We want the pressure at which TiN (rock salt) has a lattice parameter a of 4.137 Å, within 0.003 Å. To find it, runs are made with GFN1-xTB in tblite 0.8.0. The choice of settings is limited to 0, 3, 6, 9 and 12 GPa, and no further values can be calculated.

The first run, at 12 GPa, gives 4.124 Å. The current value is too low. It is known that pressure usually shortens the lattice parameters, so the appropriate next step is 6 GPa, for which the value is 4.154 Å.

Drawing a straight line through the last two results, we expect the target at about 9.4 GPa. The nearest setting we can use is 9 GPa. It gives 4.139 Å. The value lies inside the tolerance, so the search finishes with three runs.